The question here is at which biaxial strain in the (001) plane the in-plane stress of Ca2ScVO6 (I4/m) reaches 2.6 GPa, within 0.5 GPa, and we answer it with SevenNet-0 calculations in SevenNet. Runs are only possible at the following settings: -2, -1, +1 and +2 %.

A first run at -1 % comes out at -2.4 GPa. Our current value is too low. Physics points the way here: more stretching needs more tensile stress. Following that, we moved to +2 % and obtained 4.4 GPa. Drawing a straight line through the last two results puts the target near +1.2 %, so we run at +1 %, the closest setting available, and get 2.3 GPa. That is close enough to the target of 2.6 GPa, and no further runs are needed.